The aim is to find the uniaxial strain along z at which the band gap of InP (zinc blende) equals 0.41 eV, within a tolerance of 0.01 eV. The calculations use PBE in the unnamed plane-wave code. The set of settings at which calculations were possible is limited to 0, +0.46, +1.82 and +3.12 %.

A first run is made at 0 %, giving 0.44 eV. A value that is too high at an extreme setting leaves only one direction open. Accordingly, +1.82 % was examined next, and it gave 0.31 eV.

Drawing a straight line through the two most recent results suggests about +0.42 %. The run is therefore made at +0.46 %, the nearest available setting, and yields 0.41 eV. With this result inside the tolerance, the search is complete after three runs.